The task is to find, among 16 crystals that contain potassium, one with a formation energy of -1.58 eV/atom, give or take 0.10 eV/atom. Each candidate is calculated in turn with PBE in Quantum ESPRESSO 7.5.

Earlier calculations already give the volume per atom of each candidate. The table below lists them.

```json
[
  {"candidate": "K3Fe2Cl7", "structure": "I4/mmm", "volume per atom (Å³)": 25.89},
  {"candidate": "KSrN", "structure": "P4_2/mmc", "volume per atom (Å³)": 27.22},
  {"candidate": "K3Cd2Cl7", "structure": "I4/mmm", "volume per atom (Å³)": 30.12},
  {"candidate": "RbKNb2O6", "structure": "P4mm", "volume per atom (Å³)": 16.33},
  {"candidate": "CsKGaAgF6", "structure": "F-43m", "volume per atom (Å³)": 17.23},
  {"candidate": "KIn2MoF6", "structure": "Fm-3m", "volume per atom (Å³)": 19.35},
  {"candidate": "K3TiF7", "structure": "P4/mbm", "volume per atom (Å³)": 16.98},
  {"candidate": "KLiF2", "structure": "P4/mmm", "volume per atom (Å³)": 15.70},
  {"candidate": "KScPBr", "structure": "R3m", "volume per atom (Å³)": 27.00},
  {"candidate": "K2TeCl6", "structure": "Fm-3m", "volume per atom (Å³)": 31.05},
  {"candidate": "K4NaCl5", "structure": "R-3m", "volume per atom (Å³)": 30.44},
  {"candidate": "KI", "structure": "CsCl type", "volume per atom (Å³)": 40.25},
  {"candidate": "CsK3Cl4", "structure": "R-3m", "volume per atom (Å³)": 34.88},
  {"candidate": "CsKNaScF6", "structure": "Pmmm", "volume per atom (Å³)": 17.25},
  {"candidate": "CsKBrNO8", "structure": "I-4m2", "volume per atom (Å³)": 18.58},
  {"candidate": "KNaTaNbO6", "structure": "F-43m", "volume per atom (Å³)": 12.82}
]
```

Among crystals that contain potassium, a larger volume per atom usually goes with a higher formation energy. The search uses this as a guide.

The first candidate is CsKNaScF6. Its formation energy comes out at -3.26 eV/atom.

The result is too low. The next pick is K2TeCl6, with a larger volume per atom of 31.05 Å³. It returns -1.28 eV/atom.

Drawing a straight line through the last two results suggests a volume per atom of about 28.96 Å³. Next is K3Cd2Cl7, which comes nearest with 30.12 Å³. It returns -1.55 eV/atom.

That makes this crystal the answer. It took three runs to find it.